Objective: the share of Pd replaced by Pt at which Pd (fcc) has a density of 19.783 g/cm³, to within 0.400 g/cm³. Method: SevenNet-l3i5 as implemented in SevenNet. Calculations are available only at the following settings: 0, 25, 50, 75 and 100 %.

Starting at 25 %, the calculation returns 13.808 g/cm³. The result is below the target. A single run does not indicate the direction, so 75 % is tested next, giving 18.372 g/cm³. Taking the last two results as linear gives about 90 % for the target. The nearest available setting is 100 %, with 20.599 g/cm³. The search ends without a match. Adjacent settings 75 % and 100 % bracket the target of 19.783 g/cm³, yet both results fall outside the tolerance. The nearest result is 20.599 g/cm³, from 100 %, and a straight line between the two reaches the target near 91 %.